Share of Pb replaced by Pd needed for LaPb3 (Cu3Au type) to reach a target mean nearest-neighbour distance

The objective was a mean nearest-neighbour distance of 3.407 Å (tolerance 0.030 Å) for LaPb3 (Cu3Au type), adjusted through the share of Pb replaced by Pd. Runs were done in GPAW 26.7.0 with LDA. No runs could be made outside the settings 0, 33.3, 66.7 and 100 %.

The search started at 100 %, which gave 2.912 Å. Since the first run was already at the limit of the range and gave too low a value, the remaining settings all lay in one direction. 66.7 % was selected next. Result: 3.007 Å. Moving further in the same direction, a run at 0 % yielded 3.412 Å. That value lay within the tolerance, and the search was closed. The runs, interpolated, gave about 0.8 % as the setting for exactly 3.407 Å.